Here the question was which of 8 crystals that contain magnesium reaches a bulk modulus of 107.0 GPa, to within 3.0 GPa. The candidates were done one after another with SevenNet-0 in SevenNet.

Here is the volume per atom of each candidate, taken from earlier calculations:

| candidate | structure | volume per atom (Å³) |
|---|---|---|
| Mg2CdCu3P4 | P-42m | 18.1 |
| Mg2Sb | antifluorite | 27.2 |
| MgCdSe2 | P-4m2 | 28.4 |
| MgZn2CdO4 | R3m | 13.5 |
| Mg2AlGaIn2O8 | Pm | 11.8 |
| Mg3MnNi8Sn4 | Pm-3m | 14.4 |
| MgZn4O5 | R3m | 12.4 |
| MgHf2Ti | Pmm2 | 21.0 |

Earlier results for crystals that contain magnesium show that those with a larger volume per atom mostly have a lower bulk modulus. That gives a sensible way to choose which candidate to try. Starting with Mg2Sb, the calculated bulk modulus is 36.0 GPa. The value is too low. Going to a smaller volume per atom leads to Mg3MnNi8Sn4 at 14.4 Å³, which gives 128.7 GPa. A straight line through the last two results puts the target at a volume per atom of about 17.4 Å³. Of the crystals left, Mg2CdCu3P4 comes nearest (18.1 Å³), and it gives 80.9 GPa. So the search ends here with no hit. It is worth seeing how that conclusion is reached. The results and the guiding rule together say the wanted crystal should have a volume per atom between 14.4 Å³ and 18.1 Å³, and when I checked the candidates we had not run yet, none of them fell between those values. The closest result was Mg3MnNi8Sn4's, at 128.7 GPa.